### Search among crystals that contain arsenic for a given maximum zone-centre phonon frequency without LO shift

Among 12 crystals that contain arsenic, we look for one with a maximum zone-centre phonon frequency without LO shift of 282 cm⁻¹, to within 8 cm⁻¹. Candidates are calculated one after another with PBEsol in the unnamed plane-wave code. From earlier calculations, the mean nearest-neighbour distance of every candidate is known. The values are:

```
candidate            mean nearest-neighbour distance (Å)
SiPbAs2 (I-42d)                                   2.5165
Al2GaBiAs2 (P3m1)                                 2.5017
KPbAs (P4_2/mmc)                                  2.9629
La3PbAs3S (P-6m2)                                 2.8805
Al3Sb5As4P4 (P1)                                  2.5020
GaIn5As6 (P31m)                                   2.5579
Ga2In3As2P3 (R3m)                                 2.4884
AlGa2Sb2As (C222_1)                               2.5324
Ga4As3P (Amm2)                                    2.4051
In4Sb3As (P-43m)                                  2.7295
B4SbAsP2 (Cm)                                     1.9983
TaWMoAs3 (R3)                                     2.5535
```

The choice is guided by earlier results for crystals that contain arsenic: in these, a larger mean nearest-neighbour distance mostly comes with a lower maximum zone-centre phonon frequency without LO shift. The search begins with Ga4As3P, which gives 340 cm⁻¹. Since the value exceeds the target, we move to a larger mean nearest-neighbour distance and take Al2GaBiAs2, whose mean nearest-neighbour distance is 2.5017 Å. The result is 356 cm⁻¹. Against expectation, Al2GaBiAs2 moved the result away from the target. The mean nearest-neighbour distance alone does not determine the outcome. The search goes on. Since the value exceeds the target, we move to a larger mean nearest-neighbour distance and take GaIn5As6, whose mean nearest-neighbour distance is 2.5579 Å. The result is 240 cm⁻¹. Since the value is below the target, we move to a smaller mean nearest-neighbour distance and take Al3Sb5As4P4, whose mean nearest-neighbour distance is 2.5020 Å. The result is 435 cm⁻¹. The value is above the target. The next candidate, TaWMoAs3, has a larger mean nearest-neighbour distance of 2.5535 Å and yields 278 cm⁻¹. The tolerance is met, and the search ends with this crystal.